### Worked exercise: setting the minimum direct gap of PbSe (Cmcm) through the number of layers

For PbSe (Cmcm), the question was which number of layers would bring the minimum direct gap to 1.276 eV, within 0.020 eV. Runs with rev-vdW-DF2 in Quantum ESPRESSO were made to settle it. Runs could be carried out only at 1, 2, 3 and 4 layers, so the search was restricted to these settings.

At 3 layers, the first calculation gave 0.981 eV.

As the first value was too low and its trend unknown, a second run was made at 4 layers, which gave 0.905 eV.

Since the last step had gone the wrong way, we tried 2 layers instead, which gave 1.083 eV.

Moving the right way but not far enough, we took a further step to 1 layer. It gave 1.270 eV.

The search was finished after four runs: at 1 layer, the value came to 1.270 eV.